### Which of the crystals of four elements has the wanted bulk modulus

Which of 11 crystals of four elements has a bulk modulus of 74.3 GPa, within 5.0 GPa? The bulk modulus is calculated with vdW-DF-C09 in SIESTA, one candidate at a time. We start from earlier calculations of the mean nearest-neighbour distance. The table gives it for every candidate.

```
candidate,structure,mean nearest-neighbour distance (Å)
Ca4ZnCdN4,Cmmm,2.13
CsKMg2F6,Fm-3m,2.23
Ba2CaWO6,I4/m,2.14
Li2ZnSnS4,I-42m,2.38
In3AgSb2Te2,P-4m2,2.81
Li2VSbO6,R-3,1.90
HfCdMoO6,P312,1.99
MnAlCoSi,F-43m,2.43
Li2SbPO6,R-3,1.80
KNaZn2F6,Fm-3m,2.18
ScAlIn2O6,R3,2.00
```

Earlier results for crystals of four elements show that a larger mean nearest-neighbour distance mostly goes with a lower bulk modulus. This guides the choice among these candidates. Ca4ZnCdN4 is calculated first and gives 88.3 GPa. Since the result is too high, the next choice is CsKMg2F6, with a larger mean nearest-neighbour distance of 2.23 Å. The calculation gives 77.7 GPa. Its result lies within the tolerance of the target value, 74.3 GPa. This crystal is the one sought.